I want the pressure at which LaLuRu6Si4 (P6/mmm) has a volume per atom of 16.42 Å³, to within 0.02 Å³. To find it, I run PBE calculations in SIESTA. Only the following settings can be computed: 0, 1.5, 3 and 4.5 GPa.

At 0 GPa I obtain 16.54 Å³. 3 GPa is the next setting I try, because the value is too high and pressure lowers the volume per atom. It yields 16.27 Å³. A straight line through the last two runs reaches the target at about 1.3 GPa. The nearest available setting is 1.5 GPa, which gives 16.41 Å³. I am now within the tolerance of the target and stop after three runs.